### The share of Pd replaced by Rh at which Pd (fcc) reaches a target lattice parameter a

For Pd (fcc), we search for the share of Pd replaced by Rh that gives a lattice parameter a of 3.8590 Å within 0.0050 Å. The calculations use PBEsol in VASP. Calculations are possible at 0, 25, 50, 75 and 100 % and at no intermediate or further settings.

The first run, at 0 %, gives 3.8729 Å. A first result above the target at the outermost setting leaves only one direction open. The search therefore turns to 50 % and finds 3.8265 Å. The last two runs, joined by a straight line, point to about 15 %. At 25 %, the nearest available setting, the result is 3.8495 Å. No available setting meets the target. The neighbours 0 % and 25 % bracket 3.8590 Å, yet both miss it by more than the tolerance. 25 % comes closest, at 3.8495 Å, and linear interpolation places the target near 15 %.

The runs described so far appear in the following table in the order of their completion.

| share replaced (%) | a (Å) |
|---|---|
| 0 | 3.8729 |
| 50 | 3.8265 |
| 25 | 3.8495 |